Finding the share of Ni replaced by Pd that gives ZrNiSn (half-Heusler) the right mean nearest-neighbour distance

At what share of Ni replaced by Pd does ZrNiSn (half-Heusler) arrive at a mean nearest-neighbour distance of 2.696 Å, give or take 0.005 Å? The search below answers this with PBE calculations in the unnamed plane-wave code. Runs are available at 0, 25, 50, 75 and 100 % and at no other settings.

The search begins at 100 %, where the result is 2.767 Å. The search began at the edge of the range, where the result turned out too high. That narrowed the options to settings on one side only, and the following run, with 75 %, gives 2.707 Å. Since the last step was on course but too small, the next run is placed further along, at 50 %, and yields 2.693 Å. That falls inside the tolerance, which brings the search to a close.